Finding the pressure that gives YSb (rock salt) the right density

To settle which pressure yields a density of 6.099 g/cm³ for YSb (rock salt), within 0.020 g/cm³, a series of PBEsol calculations was run in VASP 6.6.1. Because runs can only be performed at 0, 1.5, 3 and 4.5 GPa, the question comes down to choosing among these settings.

A first calculation at 4.5 GPa yields 6.495 g/cm³.

It is known that pressure raises the density. Since the value found so far is too high, the search shifts accordingly to 1.5 GPa, where the result is 6.246 g/cm³.

A linear estimate from the last two runs points to roughly -0.3 GPa, so the next run uses the nearest available setting, 0 GPa, and yields 6.110 g/cm³.

This result is close enough to the target of 6.099 g/cm³, and the search stops.